Screening crystals that contain bismuth for band gap

Among 13 crystals that contain bismuth, which has a band gap of 2.31 eV, within 0.10 eV? We calculate the band gap for one candidate after another with PBE in Quantum ESPRESSO 7.5. For each candidate, the mean nearest-neighbour distance from earlier calculations is:

```
candidate             mean nearest-neighbour distance (Å)
Li2Pd4BiAsO8 (P4mm)                                  2.00
In5Bi3 (I4/mcm)                                      3.29
Ti8BiO7 (Cmmm)                                       2.08
GaBiO3 (R32)                                         2.11
AgPd2Bi (Heusler)                                    2.89
YPdBi (half-Heusler)                                 2.91
CsTlBi2O4 (C2)                                       2.30
GaBiO3 (R3c)                                         2.03
YNiBi (half-Heusler)                                 2.81
LiScBi2O7 (C2)                                       2.03
LaGa2BiO6 (R32)                                      2.08
AlInBiAs (Pmm2)                                      2.65
CoNiSi2Bi2 (R3m)                                     2.48
```

Earlier results for crystals that contain bismuth show that those with a larger mean nearest-neighbour distance mostly have a smaller band gap. This guides the choice of the next candidate.

1. Start with GaBiO3 (R3c). The result is 2.93 eV.
2. This result is too high. A crystal with a larger mean nearest-neighbour distance is tried next. That is CsTlBi2O4, with a mean nearest-neighbour distance of 2.30 Å. It gives 2.32 eV.

The search therefore ends with this crystal.